# The pressure at which In (I4/mmm) reaches a desired density

To find where the density of In (I4/mmm) comes to 7.350 g/cm³, within 0.020 g/cm³, we vary the pressure and calculate each setting with WC in SIESTA. Each candidate setting must come from this list: 0, 0.5, 1 and 2 GPa.

At 0 GPa, the calculation returns 7.268 g/cm³. So far the result is too low, and physics points the way: pressure raises the density. The search therefore tries 0.5 GPa and obtains 7.349 g/cm³. That is within the tolerance, so the search stops here.